**Screening of crystals that contain platinum for a chosen maximum atomic spin moment**

I searched 13 crystals that contain platinum for a maximum atomic spin moment of 2.653 μB within 0.100 μB. The maximum atomic spin moment of each candidate was computed individually with PBEsol in VASP.

For each candidate, the mean nearest-neighbour distance was already available from earlier calculations. These values are as follows.

```
candidate            mean nearest-neighbour distance (Å)
MnNi3Pt2 (P4/mmm)                                   2.54
Fe9NiPdPt (Pm)                                      2.46
GdPt2 (cubic Laves)                                 2.85
Co3Pd2PtSi3 (Amm2)                                  2.33
FePd6Pt (Cmcm)                                      2.70
Mn3CoNi2Pt2 (C2/m)                                  2.59
CoPd4PtSi2Ge (Pm)                                   2.43
Co6NiPt (P-6m2)                                     2.45
CoPdPtRu (Pmmm)                                     2.65
CoPtRu2Si4 (Pm)                                     2.36
MnFe2Pd5Pt2 (P4mm)                                  2.64
Fe2Ni2Pt3Rh (Cmmm)                                  2.61
TiAlCoPt (Pmmm)                                     2.59
```

For crystals that contain platinum, earlier results indicate that the maximum atomic spin moment is mostly larger where the mean nearest-neighbour distance is larger. I chose the candidates accordingly. I began with GdPt2, which gave 6.762 μB. To bring the value down, I chose MnNi3Pt2, whose mean nearest-neighbour distance is smaller at 2.54 Å. Its result was 3.338 μB. From the last two results, a linear estimate pointed to a mean nearest-neighbour distance of about 2.48 Å. Among the remaining candidates, Fe9NiPdPt was closest, with 2.46 Å, and its result was 2.722 μB. That places the crystal within the tolerance, and the search among the candidates ended there.